The task: find, among 13 crystals that contain lithium, one with a band gap of 1.38 eV, to within 0.10 eV. Each candidate is calculated separately with PBE in CP2K. We already know the formation energy of every candidate from earlier calculations. Here they are.

```json
[
  {"candidate": "Li4InAuGe2 (R-3m)", "formation energy (eV/atom)": -0.3254},
  {"candidate": "Li5InP (P4/mmm)", "formation energy (eV/atom)": -0.4129},
  {"candidate": "LiIn2Cu3 (P6_3/mmc)", "formation energy (eV/atom)": 0.0662},
  {"candidate": "K5LiSe3 (P-62m)", "formation energy (eV/atom)": -0.9990},
  {"candidate": "SrLiIn3P4 (P-43m)", "formation energy (eV/atom)": -0.4187},
  {"candidate": "BaLi4N2 (I4_1/amd)", "formation energy (eV/atom)": -0.4261},
  {"candidate": "Li2YInO4 (I-4m2)", "formation energy (eV/atom)": -2.2936},
  {"candidate": "LiY2Si2 (P4/mbm)", "formation energy (eV/atom)": -0.6797},
  {"candidate": "NaLiSc4Au2O8 (P-1)", "formation energy (eV/atom)": -2.5121},
  {"candidate": "KLiZrN2 (P-4m2)", "formation energy (eV/atom)": -0.8830},
  {"candidate": "LiTaO3 (R-3c)", "formation energy (eV/atom)": -2.7873},
  {"candidate": "Li2Pt (P6/mmm)", "formation energy (eV/atom)": -0.5251},
  {"candidate": "LiHg2Si2 (P4/mbm)", "formation energy (eV/atom)": 0.2171}
]
```

We use a trend from earlier results. In crystals that contain lithium, the band gap is mostly smaller when the formation energy is higher.

We calculate Li2YInO4 first. It gives 2.37 eV.

Above the target. Next candidate: K5LiSe3, with a higher formation energy of -0.9990 eV/atom. Result: 1.36 eV.

So the search ends with this crystal, close enough to 1.38 eV.